**Finding the biaxial strain in the (0001) plane that gives AlGaSbAs (R3m) the wanted in-plane stress**

Let's find, for AlGaSbAs (R3m), the biaxial strain in the (0001) plane at which the in-plane stress is −1.3 GPa, allowing 0.2 GPa either way. The calculations are done with PBE in VASP 6.6.1. The runs available to us cover -2, -1, +1 and +2 %, and nothing in between.

Starting with +1 %, the result is 1.1 GPa. Here is the reasoning. The value is too high, and more stretching needs more tensile stress. Following that, we pick −1 % and get −1.2 GPa. So we are within the tolerance of the target and can stop here.